Among 9 crystals that contain sulfur, we look for one with a band gap of 0.84 eV, within 0.03 eV. The band gap is calculated for one candidate at a time with PBE in FLEUR. The crystal structures used here had been relaxed beforehand with a different method, PBEsol. The mean atomic mass needs no new calculation, since it is known for every candidate. Here it is.

```
candidate         mean atomic mass (u)
Al2CS (R3m)                         25
IrS2 (Pnnm)                         85
Pb2SeS (P4/nmm)                    131
Al2In2Se3S3 (C2)                    62
InTlS2 (R-3m)                       96
BePb2SeS2 (P3m1)                    94
LiAgS (P4_2/mmc)                    49
CoPdSO (R3m)                        53
SrCa3S4 (Pm-3m)                     42
```

Earlier results for crystals that contain sulfur show that those with a higher mean atomic mass mostly have a smaller band gap. This trend guides the choice among the candidates.

The first candidate is CoPdSO, whose band gap comes out at 0.00 eV. The result is below the target. Turning to a crystal with a lower mean atomic mass, we pick Al2CS (25 u) and get 0.86 eV. The target of 0.84 eV has now been reached closely enough, and this crystal ends the search after two runs.